The aim is to find the share of Ge replaced by Sn at which Ge (diamond) has a density of 5.511 g/cm³, to within 0.020 g/cm³. The runs use PBEsol in VASP 6.6.1. The settings available for the runs are 0, 25, 50, 87.5 and 100 %, and no others.

We start at 87.5 % and get 5.607 g/cm³. Since the value is too high and one run cannot tell the direction, we also run at 25 %. The result is 5.383 g/cm³.

The linear estimate from the last two runs puts the target near 61 %. We run at 50 %, the closest setting available, and get 5.514 g/cm³. This is close enough to 5.511 g/cm³: 5.514 g/cm³ at 50 %, found in three runs.